# Adjustment of the mean nearest-neighbour distance of ZrMnO3 (R3c) by biaxial strain in the (0001) plane

The following runs, performed with MACE-MPA-0 in MACE, seek the biaxial strain in the (0001) plane that brings the mean nearest-neighbour distance of ZrMnO3 (R3c) to 2.081 Å, with a tolerance of 0.001 Å. Calculations are available only at the following settings: -3, -2, -1 and 0 %.

The initial setting is 0 %, and the corresponding result is 2.096 Å.

So far the result is too high. It is known that stretching a crystal usually moves its atoms apart. The search therefore moves to −2 %, which yields 2.080 Å. The deviation from the target is within the tolerance, and the search stops here.